This study searches for the biaxial strain in the (10-10) plane that brings the mean nearest-neighbour distance of Ti7NbC4 (R3m) to 2.1007 Å, to within 0.0009 Å, using PBE calculations in Quantum ESPRESSO. Only the settings -2.4, -1.2, 0, +1.2 and +2.4 % were available for the runs.

The first run, at 0 %, gives 2.1081 Å.

At this point the result is too high. It is known that stretching a crystal usually moves its atoms apart. This points the search toward -1.2 %, where the value is 2.1002 Å.

Since this falls within the tolerance, the search is finished.

Between the runs, the value would equal 2.1007 Å exactly at roughly -1.12 %, by interpolation.